This search asks at which biaxial strain in the (0001) plane Li3N (P6/mmm) reaches a volume per atom of 10.81 Å³, within 0.02 Å³. SevenNet with SevenNet-l3i5+D3(BJ) supplies the values. The available runs use -1, -0.5, 0, +0.5 and +1 %, and nothing lies in between.

Starting at 0 %, we find 10.60 Å³. The current result is too low. Since stretching a crystal usually gives it more volume, the next run moves to +0.5 %, which gives 10.70 Å³.

A linear estimate from the last two runs puts the target near +1.05 %. We run the nearest available setting, +1 %, and obtain 10.80 Å³. The result falls within the tolerance, which completes the search.